At what share of Te replaced by Se does the lattice parameter c of BiSbTe2S (Cm) come to 7.29 Å, within 0.01 Å? To find out, we ran PET-OMat-S+D3(BJ) calculations in UPET at several settings. The settings open to us are 0, 25, 50, 75 and 100 %, and no runs are possible in between.

The search begins at 50 %, where the value is 7.13 Å. The value is too low, and one run cannot show which direction helps, so we add a run at 25 %, giving 7.24 Å. The last step went the right way but not far enough, so the next run goes further, to 0 %. It gives 7.28 Å. This meets the tolerance, and the search is finished.